**Pressure and the lattice parameter b of TiSi2 (Fddd)**

We search for the pressure that brings the lattice parameter b of TiSi2 (Fddd) to 8.247 Å within 0.007 Å, using optB88-vdW in SIESTA. The setup permits calculations at 0, 2, 4 and 6 GPa and at no other settings.

Starting at 2 GPa, the result is 8.288 Å. The current result is too high, and pressure usually shortens the lattice parameters. The search therefore tries 4 GPa next and obtains 8.243 Å. That meets the target of 8.247 Å within the tolerance, and the search stops. Interpolating the results gives about 3.82 GPa for exactly 8.247 Å.